Here is how I looked for the share of Bi replaced by Sb that brings the film height of PbBi2Te4 (single layer) to 11.241 Å, within 0.006 Å. All runs used MACE-MPA-0 in MACE. Runs are possible at 0, 16.7, 66.7, 83.3 and 100 % and at no setting in between.

The run at 66.7 % came first, with 11.257 Å. Since the value was too high and a single run gives no direction, I tried 16.7 % next and got 11.363 Å. Wrong direction. Going to the other side, at 100 %, gave 11.224 Å. Going by a straight line through the last two points, about 90 % should hit the target. The nearest setting, 83.3 %, gave 11.241 Å. That meets the target: at 83.3 %, the value is 11.241 Å. It took four runs.